Among 11 crystals that contain germanium, one is sought with a minimum direct gap of 3.4 eV, within 0.1 eV. Since each minimum direct gap must be calculated with r2SCAN+rVV10 in VASP 6.6.1, the candidates are taken one by one. All structures were first relaxed with PBEsol, and the calculations were then performed on them.

The following table gives the known mean atomic mass of every candidate.

```
candidate,structure,mean atomic mass (u)
Si5GeC6,P3m1,23.8
ZnAl2GeO6,I4/m,28.8
SiGeO4,I4_1md,27.5
Ge3Sn3N8,R3,49.0
Ge4TeSe2S,Cm,76.0
SiGeSn2O8,Pmmm,38.8
HfGeO4,P-4m2,52.5
Sr2Ca2SiGe,Pmn2_1,59.4
TiGeO3,R-3,33.7
Ge2SiN4,Imma,32.8
Si5Ge5Sn2,Pm,61.7
```

In earlier results for crystals that contain germanium, the mean atomic mass and the minimum direct gap mostly move in opposite directions: a higher mean atomic mass goes with a smaller minimum direct gap. This is used to select the next candidate.

The search opens with TiGeO3. Its minimum direct gap is 1.6 eV. The result falls short of the target. The next candidate therefore has a lower mean atomic mass: Si5GeC6 (23.8 u), which gives 3.5 eV. With this value the target of 3.4 eV is met within the tolerance, and this crystal is taken as the one sought.